We want the biaxial strain in the (001) plane at which InP (zinc blende) has a mean nearest-neighbour distance of 2.537 Å, give or take 0.001 Å, and find it with PBEsol in VASP 6.6.1. We can run calculations at -1.2, 0, +1.2 and +2.4 % and at no other settings.

The first run, at 0 %, gives 2.546 Å. The current value is too high. It is known that stretching a crystal usually moves its atoms apart, so -1.2 % is the sensible next step. The run at -1.2 % gives 2.537 Å. This meets the target of 2.537 Å within the tolerance, so no further runs are needed.